Among 11 crystals of three elements, we search for one whose band gap equals 1.9 eV to within 0.1 eV. Each candidate is calculated in turn with PBE0-1/3 in VASP. All calculations start from crystal structures that were first relaxed with r2SCAN. For every candidate, the mean atomic mass is known in advance and is given in the following table.

| candidate | structure | mean atomic mass (u) |
|---|---|---|
| CaCdO2 | P4/nmm | 46 |
| Ca3ZnO4 | Cmmm | 31 |
| MgCdO2 | P4/nmm | 42 |
| Ca2MgS3 | P-3m1 | 33 |
| AlInAs2 | R3m | 73 |
| Ba3As2S8 | P-3m1 | 63 |
| Al7As3P4 | R3m | 38 |
| PbTiO3 | P4mm | 61 |
| Sr3ZnO4 | Cmmm | 49 |
| In7As3P4 | R3m | 82 |
| Mg3ZnO4 | Cmmm | 25 |

The choice of candidates is guided by earlier results for crystals of three elements, in which a higher mean atomic mass usually came with a smaller band gap.

For CaCdO2, the first candidate, the calculated band gap is 3.9 eV.

As the value is too high, the next candidate should have a higher mean atomic mass. For AlInAs2, with 73 u, the calculation gives 2.5 eV.

Since the value is too high, we move to a crystal with a higher mean atomic mass, namely In7As3P4 at 82 u. Its result is 1.9 eV.

With In7As3P4 at 1.9 eV, the target is met.